# A target band gap among crystals that contain aluminium

Out of 12 crystals that contain aluminium, we want the one with a band gap of 1.2 eV, within 0.2 eV. Candidates are calculated in turn with LDA, using FLEUR. Before these calculations, the structures had been relaxed with PBE.

This table gives the known mean atomic mass for every candidate.

```
candidate,structure,mean atomic mass (u)
Al3CdNi12,P4/mmm,56
Lu2AlGaO6,R3,54
AlNiCu2,P2/m,53
Cs2AlCuBr6,Fm-3m,84
AlIn2BN4,P3m1,40
LaYAl2O6,P4/mmm,38
Mn6AlBSb,P-6,54
AlIn2BiP2,P3m1,88
Ti2AlNi2P,R3m,45
ScAlCu2O4,P-3m1,33
YAlP2,P3m1,44
LuAlO3,I4/mcm,50
```

In earlier results for crystals that contain aluminium, the band gap was mostly smaller where the mean atomic mass was higher. This tells us which candidate to try next.

1. For AlIn2BiP2, the first candidate, the band gap is 0.0 eV.
2. Since that is too low, we choose Al3CdNi12, with a lower mean atomic mass of 56 u, and obtain 0.0 eV.
3. Too low. We move to a lower mean atomic mass and take YAlP2, with 44 u, which gives 1.2 eV.

So this crystal is the one we were looking for.